The aim of this part of the work was to locate the pressure for which the minimum direct gap of Al4Sb2AsP (Pm) equals 0.724 eV within a tolerance of 0.009 eV. The calculations were carried out with PBE in VASP 6.6.1. Since runs are possible only at 0, 1.5, 3 and 4.5 GPa, the answer is restricted to these values.

At 4.5 GPa, the initial run gives 0.609 eV. With the first run at the edge of the range giving too low a value, the search could continue in one direction only, and the run at 3 GPa then gave 0.668 eV. A straight line through the last two results reaches the target at about 1.6 GPa. The nearest available setting is 1.5 GPa, which gives 0.729 eV. This value lies within the tolerance, so the search was complete after three runs.

A complete record of the runs discussed above is given in the table that follows, in the order of their execution.

```json
[
  {"pressure (GPa)": 4.5, "minimum direct gap (eV)": 0.609},
  {"pressure (GPa)": 3, "minimum direct gap (eV)": 0.668},
  {"pressure (GPa)": 1.5, "minimum direct gap (eV)": 0.729}
]
```